Calculations with PBEsol in Quantum ESPRESSO are run on one candidate at a time to find which of 14 crystals that contain beryllium has a band gap of 1.268 eV, within 0.300 eV.

Earlier calculations give the following mean nearest-neighbour distance for each candidate.

```
candidate           mean nearest-neighbour distance (Å)
HfBe (CsCl type)                                   2.68
Zn3BeS4 (P3m1)                                     2.23
MgBe7 (P-6m2)                                      2.27
BeSe (P4_2/mnm)                                    2.20
Ta2Be (I4/mcm)                                     2.51
BeAu2 (I4/mmm)                                     2.49
BeNi (CsCl type)                                   2.24
MgBeCdS3 (P3m1)                                    2.29
La2Be3As4 (P-6m2)                                  2.37
ZnBe3O4 (Pm)                                       1.68
BeF2 (rutile)                                      1.70
BeO (zinc blende)                                  1.65
BeCdSn2As4 (I-42m)                                 2.39
Be3CdO4 (Amm2)                                     1.67
```

The choice is guided by earlier results for crystals that contain beryllium: where the mean nearest-neighbour distance is larger, the band gap is mostly smaller.

First comes HfBe. Its band gap is 0.000 eV.

As the value is below the target, Ta2Be is chosen next for its smaller mean nearest-neighbour distance of 2.51 Å. It yields 0.000 eV.

The result falls short, so a smaller mean nearest-neighbour distance is tried: La2Be3As4, at 2.37 Å, gives 0.000 eV.

Below target. Next is BeSe, whose mean nearest-neighbour distance is smaller, at 2.20 Å. It returns 2.719 eV.

The straight line through the two latest results meets the target at a mean nearest-neighbour distance near 2.29 Å. The next candidate, MgBeCdS3 (2.29 Å), returns 2.051 eV.

Search closed without a match. On the results so far and the rule guiding the search, the wanted crystal should have a mean nearest-neighbour distance between 2.29 Å and 2.37 Å, but none of the untried candidates falls within that range. The nearest result was that of MgBeCdS3, at 2.051 eV.